Which of the crystals that contain barium has the formation energy we want?

Which of 11 crystals that contain barium has a formation energy of -0.5701 eV/atom, within 0.1000 eV/atom? I calculate the formation energy with PBE in GPAW, one candidate at a time.

For each candidate, the volume per atom is known from earlier work, and I collect the values in the following table.

| candidate | structure | volume per atom (Å³) |
|---|---|---|
| BaLaInO4 | I4mm | 16.391 |
| BaSrZr2O6 | Imm2 | 14.609 |
| Ba4Nb2AlFeO12 | Amm2 | 13.570 |
| BaNa2S2 | P-3m1 | 27.504 |
| Ba3PbTe4 | Pm-3m | 42.342 |
| BaZn2 | Imma | 28.521 |
| BaAl2PbO6 | R32 | 11.697 |
| BaCaTi2O6 | P4/mmm | 12.420 |
| Ba2NbBiO6 | Fm-3m | 16.274 |
| BaSrSi4 | P-3m1 | 24.698 |
| BaSrCd4As4 | C2/m | 27.370 |

In earlier results for crystals that contain barium, the volume per atom and the formation energy mostly rise together: a larger volume per atom usually means a higher formation energy. I let this guide the search.

Starting with Ba4Nb2AlFeO12, I find -2.6701 eV/atom. The result is below the target. I therefore choose BaZn2, with a larger volume per atom of 28.521 Å³, and get -0.1824 eV/atom. By a straight line through the two latest results, the target should lie at a volume per atom near 26.191 Å³. The remaining crystal closest to this is BaSrCd4As4 (27.370 Å³). Its result is -0.6324 eV/atom. This is the crystal I was after, which ends the search.